The 12 candidates are crystals that contain bismuth, and the aim is a maximum zone-centre phonon frequency without LO shift of 100.8 cm⁻¹ within 20.0 cm⁻¹. Calculations use PET-MAD-S 1.6 in UPET, one candidate per run.

Listed below is the mean atomic mass of each candidate, known beforehand.

| candidate | structure | mean atomic mass (u) |
|---|---|---|
| TaNbBi2 | Imm2 | 173 |
| AlGa3Bi3P | Cm | 112 |
| SrHfBiSb | R3m | 149 |
| CaZn2BiP | Pmmm | 82 |
| Sc6GaBiC2 | P4/mmm | 57 |
| GaIn2Bi3 | Imm2 | 154 |
| Ga3BiN4 | Pm | 59 |
| AuBi4 | Ccce | 207 |
| NaBiSeS | R3m | 86 |
| InBBiAs | R3m | 102 |
| Zr3Mo3Bi2 | R32 | 122 |
| AlGa2BiAs2 | I-4m2 | 88 |

Earlier results for crystals that contain bismuth show that those with a higher mean atomic mass mostly have a lower maximum zone-centre phonon frequency without LO shift. This was used to guide the choice.

The first candidate is Ga3BiN4, with a maximum zone-centre phonon frequency without LO shift of 697.5 cm⁻¹.

The result is too high, so a crystal with a higher mean atomic mass is taken next: TaNbBi2, with 173 u. It gives 229.7 cm⁻¹.

From a straight line through the two latest results, a mean atomic mass of about 204 u is expected to meet the target. AuBi4, with 207 u, is nearest among the remaining ones. Result: 99.9 cm⁻¹.

This crystal matches the target, so the search is stopped. Total: three runs.